Selecting from crystals that contain germanium by mean nearest-neighbour distance

For 10 crystals that contain germanium, r2SCAN calculations in the unnamed plane-wave code determine the mean nearest-neighbour distance one crystal at a time until one matches 2.567 Å within 0.030 Å.

The table below lists the mean atomic mass of each candidate, which is already known.

```json
[
  {"candidate": "V2GeC", "structure": "C2/m", "mean atomic mass (u)": 47},
  {"candidate": "ZnGeO2", "structure": "P4/nmm", "mean atomic mass (u)": 43},
  {"candidate": "ZnGeN2", "structure": "Pna2_1", "mean atomic mass (u)": 42},
  {"candidate": "Pt4Si5Ge3", "structure": "P-43m", "mean atomic mass (u)": 95},
  {"candidate": "Si3Ge3Sn2C2", "structure": "R3m", "mean atomic mass (u)": 56},
  {"candidate": "W2SiGe", "structure": "Cmmm", "mean atomic mass (u)": 117},
  {"candidate": "Si3GeO8", "structure": "Immm", "mean atomic mass (u)": 24},
  {"candidate": "GePb3O4", "structure": "I4mm", "mean atomic mass (u)": 95},
  {"candidate": "SrRhGe3", "structure": "I4mm", "mean atomic mass (u)": 82},
  {"candidate": "NiPd2PtGe4", "structure": "Pm", "mean atomic mass (u)": 95}
]
```

Among crystals that contain germanium, a higher mean atomic mass mostly goes with a larger mean nearest-neighbour distance, according to earlier results. The search uses this to pick candidates.

We start with GePb3O4, whose mean nearest-neighbour distance comes out as 2.150 Å. That is too low, so the next candidate has a higher mean atomic mass: W2SiGe, at 117 u. It gives 2.549 Å. This is the crystal the search looks for, so the search stops.